Here is the search for a maximum zone-centre phonon frequency without LO shift of 691.46 cm⁻¹, within 20.00 cm⁻¹, among 11 crystals of space group R-3m. Each candidate was calculated in turn with PBE in CP2K.

From calculations done before, the bulk modulus of each candidate is as follows:

| candidate | bulk modulus (GPa) |
|---|---|
| Ge2SeS | 61.3 |
| Al4Cd | 63.5 |
| LiScS2 | 55.2 |
| As | 38.3 |
| AlAuO2 | 170.4 |
| BaSrF4 | 57.2 |
| Sb | 33.1 |
| NaScF4 | 60.6 |
| TlCd3 | 30.8 |
| ScTaC2 | 238.0 |
| LiAg3O2 | 63.4 |

Earlier results for crystals of space group R-3m show that those with a higher bulk modulus mostly have a higher maximum zone-centre phonon frequency without LO shift as well, so I used that to guide the choice.

TlCd3 came first and gave 112.50 cm⁻¹.

With the result too low, AlAuO2 came next because of its higher bulk modulus (170.4 GPa). It gave 675.40 cm⁻¹.

This one fits, and the search ended after two runs.